**Search over thickness of a film with (110) faces for a target band gap of CdS (zinc blende)**

The task is to find the thickness of a film with (110) faces at which the band gap of CdS (zinc blende) reaches 2.58 eV, within 0.01 eV. This is determined by calculations with HSE06 in VASP 6.6.1. The calculations were performed on structures previously relaxed with PBEsol. Calculations are available only at the following settings: 6.2, 8.2, 10.3 and 12.4 Å.

A first calculation at 8.2 Å yields 2.75 eV. The value is too high, and the direction of change is not yet known, so a second run is made at 6.2 Å, giving 2.82 eV.

Reversing the direction, a run at 10.3 Å gives 2.65 eV. Direction correct, step insufficient. The next run at 12.4 Å gives 2.58 eV. The result is within the tolerance, so no further runs are needed. Total: four runs.

A complete list of the runs, in order of execution, follows.

| thickness (Å) | band gap (eV) |
|---|---|
| 8.2 | 2.75 |
| 6.2 | 2.82 |
| 10.3 | 2.65 |
| 12.4 | 2.58 |